Runs with r2SCAN+rVV10 in VASP search for the strain along [11-20] under uniaxial stress that brings the band gap of ZrS2 (CdI2 type) to 1.139 eV, within 0.008 eV. The available settings are -2.4, -1.6, -0.8 and 0 %, and nothing in between can be run.

At 0 %, the first result is 1.163 eV. Already at an end of the range, the first run gave a value that is too high. That leaves settings on one side only. Next is -1.6 %, which gives 1.081 eV. The last two results, joined by a straight line, point to about -0.47 %. At -0.8 %, the closest setting, the value is 1.122 eV. With -0.8 % and 0 % adjacent and the target of 1.139 eV between their results, the search can go no further. Each misses the tolerance. The closer one is -0.8 %, giving 1.122 eV. A line through both results meets the target at about -0.47 %.